This search determines the biaxial strain in the (001) plane that brings the density of states near the Fermi level of WSiGe (Cmmm) to 0.148 states/eV per atom (tolerance 0.005 states/eV per atom). Each run is a PBEsol calculation in CP2K. The structures had been relaxed with PBE before these calculations. Runs are available only at -2.4, -1.2, 0, +1.2 and +2.4 %.

Run 1 at 0 %: 0.197 states/eV per atom. The value exceeds the target. With a single point the direction is unknown, so the next run is at +1.2 %, giving 0.220 states/eV per atom. A straight line through the last two runs reaches the target at about −2.6 %. The nearest available setting, −2.4 %, gives 0.148 states/eV per atom. This is within the tolerance, and the search ends.